Exercise: at which biaxial strain in the (0001) plane does the band gap of Zn3GeO4 (R3m) reach 0.535 eV, within 0.007 eV? We answer this with r2SCAN+rVV10 calculations in VASP 6.6.1. These calculations start from structures relaxed with rev-vdW-DF2. Consider only -1, -0.5, 0, +0.5 and +1 %, since runs at any other setting are not possible here.

At +0.5 %, the calculation yields 0.554 eV.

This is too high. One run does not show which direction lowers the value, so a second run is made at 0 %. It gives 0.592 eV.

We reverse direction and calculate at +1 %, obtaining 0.521 eV.

The target 0.535 eV is bracketed by the adjacent settings +0.5 % and +1 %, but no setting gives a result within the tolerance. Of the two, +1 % is closer, at 0.521 eV. A linear estimate places the target at about +0.79 %.